For LiCoO2 (R-3m), we vary the strain along [0001] under uniaxial stress until the density matches 4.847 g/cm³ within 0.006 g/cm³. All runs use SevenNet-0 in SevenNet. The available settings are limited to 0, +1.5, +3 and +4.5 %.

We start at 0 % and obtain 4.978 g/cm³. The current value is too high. Since stretching a crystal usually lowers its density, the next run uses +1.5 % and gives 4.935 g/cm³. The last two runs define a straight line that meets the target at about +4.6 %. We therefore calculate at +4.5 %, the nearest option, which gives 4.849 g/cm³. This satisfies the tolerance, and the search concludes.